### Transverse speed of sound of crystals of space group I-4m2 and selection of a candidate

A crystal with a transverse speed of sound of 4.028 km/s, within a tolerance of 0.090 km/s, is sought among 16 crystals of space group I-4m2. Calculations are performed one crystal at a time, with PET-OMat-S in UPET 0.3.1.

The mean atomic mass of each candidate is already known and is listed below.

```json
[
  {"candidate": "AlGa2AsP2", "mean atomic mass (u)": 50.5},
  {"candidate": "Cd5TeSe4", "mean atomic mass (u)": 100.6},
  {"candidate": "GaIn2Sb3", "mean atomic mass (u)": 110.8},
  {"candidate": "FeCo2Ni", "mean atomic mass (u)": 58.1},
  {"candidate": "Li2NiCuO4", "mean atomic mass (u)": 25.0},
  {"candidate": "AlIn2Sb2P", "mean atomic mass (u)": 88.5},
  {"candidate": "Mg2HgTe3", "mean atomic mass (u)": 105.3},
  {"candidate": "Ga2InBi3", "mean atomic mass (u)": 146.9},
  {"candidate": "Zn2HgS3", "mean atomic mass (u)": 71.3},
  {"candidate": "GaIn2P3", "mean atomic mass (u)": 65.4},
  {"candidate": "GaIn2Bi3", "mean atomic mass (u)": 154.4},
  {"candidate": "GaIn2As3", "mean atomic mass (u)": 87.4},
  {"candidate": "MgCd2Te3", "mean atomic mass (u)": 105.3},
  {"candidate": "YScIn2N4", "mean atomic mass (u)": 52.4},
  {"candidate": "Al2InP2N", "mean atomic mass (u)": 40.8},
  {"candidate": "Mg2HgTe2Se", "mean atomic mass (u)": 97.2}
]
```

Among crystals of space group I-4m2, a higher mean atomic mass has mostly been found together with a lower transverse speed of sound in earlier results, and the search is guided accordingly. A first calculation for MgCd2Te3 gave a transverse speed of sound of 1.603 km/s. Being below the target, the result points to a lower mean atomic mass. For Li2NiCuO4 (mean atomic mass 25.0 u), the calculation gave 4.005 km/s. This is within the tolerance of the target, so this crystal is the one sought, and the search was ended after two runs.